Adjusting the share of C replaced by Ge to set the longitudinal speed of sound of C (diamond)

We want to find the share of C replaced by Ge at which C (diamond) has a longitudinal speed of sound of 18.679 km/s, give or take 0.700 km/s. The runs use r2SCAN in VASP. Only the settings 0, 25, 50, 87.5 and 100 % can be computed, and the search is restricted to these values.

Our starting point is 25 %, which gives 10.598 km/s.

This is too low, and one run does not tell us which way to go, so a second run is made at 50 %. It gives 8.293 km/s.

The direction was wrong. Going to the other side, to 0 %, gives 18.296 km/s.

The result lies within the tolerance, which completes the search after three runs.